A search among crystals that contain nitrogen for a given elastic constant C11

This search looks among 11 crystals that contain nitrogen for one with an elastic constant C11 of 334.7 GPa, within 20.0 GPa. Candidates are calculated one by one with PBEsol in CP2K. The table below shows the formation energy for each candidate. The values come from earlier calculations.

```
candidate    structure  formation energy (eV/atom)
VN           rock salt                     -1.2500
YInN2           P4/mmm                     -0.8602
InN          rock salt                      0.1410
RbN3              R-3m                     -0.2222
Zn2PbN2          P-3m1                      0.2773
TiMo2N3          P-6m2                     -1.0549
GaN        zinc blende                     -0.5823
YInN2             R-3m                     -0.9128
TaPbNO2         P4/mmm                     -1.7390
GaB2PN2          I-4m2                     -0.3906
ScInN2            R-3m                     -0.9732
```

For crystals that contain nitrogen, earlier results link the formation energy and the elastic constant C11. A higher formation energy mostly means a lower elastic constant C11. The choice of candidates follows this rule. The first candidate is TiMo2N3. Its elastic constant C11 comes out at 624.1 GPa. Since the value is too high, we move to a higher formation energy. The candidate is RbN3 (-0.2222 eV/atom), which gives 19.1 GPa. By a linear estimate, the target needs a formation energy of about -0.6566 eV/atom. Among the remaining crystals, GaN is closest at -0.5823 eV/atom. Its result is 265.4 GPa. A straight line through the last two results puts the target at a formation energy of about -0.6836 eV/atom. Of the candidates left, YInN2 (P4/mmm) comes nearest, with -0.8602 eV/atom. It gives 316.5 GPa. This is the crystal we were looking for. No more candidates are needed.